### Searching crystals that contain germanium for a given minimum direct gap

We search 16 crystals that contain germanium for a minimum direct gap of 1.879 eV, allowing 0.060 eV. The candidates are calculated one after another with PBE, using FLEUR. These calculations use structures that had already been relaxed with rev-vdW-DF2. The mean atomic mass of every candidate is already known and is listed below.

```
candidate    structure  mean atomic mass (u)
Ge2Sn2Te3Se         Pm                   106
Y2Ge2Te5         P-3m1                   107
Sc4GeTe7         P-3m1                    95
GeSnSe2         Pmn2_1                    87
Ge8Se7S             Pm                    73
GeSnO2            P4mm                    56
GeSn3O4             Cm                    62
GePbO2            P4mm                    78
GeSb2Te2Se2        R3m                   104
GeSb2Se4           R3m                    90
Ge4TeSeS2           Pm                    70
ScGe2SbTe5        P3m1                   106
GaGe2SbS5         P3m1                    55
GePbO2          P4/nmm                    78
Ge2SbAsTe5        P3m1                   109
Ge3SnSe4            Pm                    82
```

Among crystals that contain germanium, a higher mean atomic mass mostly goes with a smaller minimum direct gap, according to earlier results. We use this to choose the next candidate.

The first candidate is Ge2SbAsTe5, with a minimum direct gap of 0.262 eV. This is too low, so the next candidate should have a lower mean atomic mass: GeSnO2, with 56 u. It gives 1.922 eV. Its value matches the target of 1.879 eV within the tolerance, and the search stops after two runs.